This section follows a search among 15 crystals with the wurtzite structure for a longitudinal speed of sound of 7.597 km/s, within 0.200 km/s, in which the candidates are calculated one at a time with PBEsol in VASP 6.6.1. Previous calculations have already established the mean nearest-neighbour distance of the candidates, and these values are listed here.

```
candidate  mean nearest-neighbour distance (Å)
GaBi                                    2.7357
CuI                                     2.5711
BeO                                     1.6459
InAs                                    2.6363
HgSe                                    2.6596
VN                                      1.8507
LiBr                                    2.5145
MoN                                     1.9687
ZnTe                                    2.6270
ZnO                                     1.9733
WC                                      1.9741
MgTe                                    2.7878
InSb                                    2.8212
GeSn                                    2.6417
HgS                                     2.5476
```

Earlier results for crystals with the wurtzite structure show that those with a larger mean nearest-neighbour distance mostly have a lower longitudinal speed of sound. This guides the choice among the candidates.

A first calculation, for LiBr, gives 3.136 km/s.

This is too low, so a crystal with a smaller mean nearest-neighbour distance comes next: VN, whose mean nearest-neighbour distance is 1.8507 Å. It gives 7.969 km/s.

A linear estimate through the last two points gives a mean nearest-neighbour distance of about 1.9018 Å for the target. The remaining candidate closest to this is MoN, with 1.9687 Å, and the calculation gives 6.727 km/s.

Taken together, the results so far and the rule that guided the search place the wanted crystal at a mean nearest-neighbour distance between 1.8507 Å and 1.9687 Å. None of the candidates not yet computed falls within that interval, so the search ends here without a match. The closest result was that of VN, at 7.969 km/s.